Question: which of 11 crystals that contain arsenic has a minimum direct gap of 0.38 eV, within 0.05 eV? We calculate the minimum direct gap with r2SCAN in VASP, one candidate at a time. All structures were first relaxed with LDA. The calculations here then started from them. The table lists the known mean atomic mass of each candidate.

| candidate | structure | mean atomic mass (u) |
|---|---|---|
| Al2Ga3As2P3 | R3m | 50.6 |
| AlGa5AsP5 | Cm | 50.4 |
| AlGaIn2As2P2 | Pmm2 | 67.3 |
| Ga4Sb2AsP | Ama2 | 78.5 |
| Ga3AsP2 | P3m1 | 57.7 |
| B3SbAsP | P3m1 | 43.3 |
| AlGa4As3P2 | R3m | 59.3 |
| WAs2O7 | P2_1/c | 44.6 |
| AlGaIn2As4 | R3m | 78.3 |
| Al7GaAs8 | Pm | 53.6 |
| Ga2InAs3 | Imm2 | 79.8 |

Earlier results on crystals that contain arsenic link the two properties. Where the mean atomic mass is higher, the minimum direct gap is mostly smaller, and this guides which candidate to try.

Starting with AlGa5AsP5, we get a minimum direct gap of 1.26 eV. Too high. So next a crystal with a higher mean atomic mass: AlGa4As3P2, whose mean atomic mass is 59.3 u. It gives 1.48 eV. The rule of thumb fails for AlGa4As3P2: its result moves away from the target. The mean atomic mass is not the whole story, and we keep going. Since that is too high, we pick a crystal with a higher mean atomic mass, namely Ga4Sb2AsP at 78.5 u. It gives 0.39 eV. This is the crystal that was sought, with a value matching 0.38 eV.